**Finding a crystal among crystals of space group Cm that contain nitrogen that has the wanted mean nearest-neighbour distance**

Question: which of 15 crystals of space group Cm that contain nitrogen reaches a mean nearest-neighbour distance of 2.08 Å, to within 0.02 Å? Candidates are run one after another with PET-OMat-S in UPET. The mean atomic mass is already known for every candidate and is listed below.

```
candidate     mean atomic mass (u)
ScAlGa2In2N6                    44
AlGaIn2N4                       48
AlGa5PN5                        40
TaCr5N6                         44
AlGaIn2AsN3                     55
GaIn2SbN4                       60
Al7InN8                         26
Ga6AsN5                         47
AlGa2N3                         35
YScAl8In2N12                    31
Al5Ga3N8                        29
AlB3AsN3                        22
YSc4InN6                        39
ScInC3N6                        25
Al4GaInN6                       31
```

In earlier results for crystals of space group Cm that contain nitrogen, the ones with a higher mean atomic mass have mostly had a larger mean nearest-neighbour distance too. We use this to pick the next candidate. We start with AlGa2N3, which gives 1.93 Å. Since that is too low, we pick TaCr5N6, whose mean atomic mass is higher at 44 u. Its result is 2.01 Å. From the last two results, a straight line suggests a mean atomic mass of roughly 52 u. We try AlGaIn2AsN3 (55 u), the nearest remaining, and get 2.08 Å. This is the crystal the search was after, found after three runs.